**Selecting among crystals of space group Pm-3m by maximum atomic spin moment**

Using PBE in FLEUR, we calculate the maximum atomic spin moment of 11 crystals of space group Pm-3m one by one until a value of 1.920 μB, within 0.070 μB, is found. Structural relaxation had been carried out with PBEsol before the present calculations.

For each candidate, the density of states near the Fermi level from earlier calculations is given below.

```
candidate  DOS within 0.2 eV of the Fermi level (states/eV per atom)
Mn3AlC                                                          0.71
DyRh3C                                                          3.27
Mn3SnC                                                          0.74
ZnFe3C                                                          0.69
Co4N                                                            1.30
GaFe3C                                                          0.82
Fe4N                                                            1.22
ErRh3C                                                          3.87
Fe3PdN                                                          0.85
Cr4CN3                                                          0.88
Mn3PdN                                                          0.78
```

For crystals of space group Pm-3m, earlier results indicate that the maximum atomic spin moment is mostly larger where the density of states near the Fermi level is higher. This trend guides the search.

1. GaFe3C is calculated first and gives a maximum atomic spin moment of 1.113 μB.
2. Being below the target, the result calls for a higher density of states near the Fermi level. The next candidate, Co4N at 1.30 states/eV per atom, gives 1.904 μB.

This matches the target of 1.920 μB, so the search ends with this crystal.